# Tuning the transverse strain of ZrSiC2 (P6_3mc) by strain along [0001] under uniaxial stress

At which strain along [0001] under uniaxial stress does the transverse strain of ZrSiC2 (P6_3mc) reach -0.34 %, within 0.03 %? Calculations with PET-OMAD-S+D3(BJ) in UPET 0.3.1 answer this. Calculations can be done at -1, -0.5, +0.5 and +1 % and at no other setting.

The search begins at +0.5 %, with a result of -0.19 %.
It is known that a crystal that is stretched in one direction usually shrinks across it. With the current value too high, the search continues at +1 %, which yields -0.35 %.
With this value the target of -0.34 % is met, and no further run is needed.
By interpolation between the runs, exactly -0.34 % corresponds to about +0.969 %.